At which biaxial strain in the (10-10) plane does the volume per atom of Zn2HgTe2Se (P3m1) come to 28.2 Å³, within 0.1 Å³? This is determined with PBEsol in the unnamed plane-wave code. Computations were restricted to 0, +1.5, +3 and +4.5 %.

The first run, at +4.5 %, gives 29.6 Å³. The value so far is too high. Since stretching a crystal usually gives it more volume, the next setting is +3 %, which gives 29.1 Å³. A straight line through the last two runs reaches the target at about +0.3 %. The nearest available setting, 0 %, gives 28.1 Å³. This is within tolerance of the target, and the search ends.